The aim is to find, among 9 films with (100) faces, one with a minimum direct gap of 0.78 eV (tolerance 0.09 eV). Each candidate is calculated in turn with PBEsol in Quantum ESPRESSO.

The mean nearest-neighbour distance of each candidate is known from earlier calculations:

```
candidate,crystal structure,film,mean nearest-neighbour distance (Å)
TaNbO5(100),Pmn2_1,5.8 Å,1.865
LaYV2O8(100),I-4m2,3.6 Å,1.808
YTeF(100),P4/nmm,12.2 Å,2.521
TiO2(100),rutile,4.6 Å,1.814
BaSrTiO4(100),I4mm,7.9 Å,2.099
GaInO3(100),C2/m,19.0 Å,1.905
Zn3Se2S(100),Cmc2_1,17.6 Å,2.350
ZrO2(100),P4_2/nmc,7.2 Å,2.008
Zn3CdHgSe5(100),Imm2,6.2 Å,2.458
```

The choice is guided by earlier results for films with (100) faces, where a larger mean nearest-neighbour distance mostly came with a smaller minimum direct gap.

Starting with Zn3CdHgSe5(100), the minimum direct gap comes out as 1.20 eV. The result is too high. YTeF(100), whose mean nearest-neighbour distance is 2.521 Å and so larger, gives 0.79 eV. That is close enough to 0.78 eV to be within the tolerance, so this crystal is the one sought.